**Tuning the Drude plasma energy of TiH2 (fluorite) by pressure**

We searched for the pressure that brought the Drude plasma energy of TiH2 (fluorite) to 2.96 eV, to within 0.01 eV, using PBEsol calculations in VASP 6.6.1. Only a fixed set of settings was available for the simulations: 0, 2, 4 and 6 GPa.

The search began at 0 GPa, which gave 2.94 eV. An extreme setting opened the search and produced a value below the target. The next step therefore went the only way left, to 4 GPa, where the result was 3.01 eV.

The last two runs, joined by a straight line, pointed to roughly 1.1 GPa. At 2 GPa, the closest setting on offer, the result was 2.97 eV. With that, the target of 2.96 eV was met, and the search stopped.